This section determines, by MACE-MPA-0 calculations in MACE 0.3.16, the strain along [0001] under uniaxial stress for which the density of AlGa2In3N6 (P31m) is 5.96 g/cm³, within 0.01 g/cm³. The setting can take only the values -3, -1.5, 0, +1.5 and +3 %, and no others are available for calculation.

The first run, at 0 %, gives 6.06 g/cm³.

At this stage the result was too high. It is known that stretching a crystal usually lowers its density. Accordingly, the search moved to +3 %, where the calculated value was 5.96 g/cm³.

This result lies within the tolerance, and the search ended.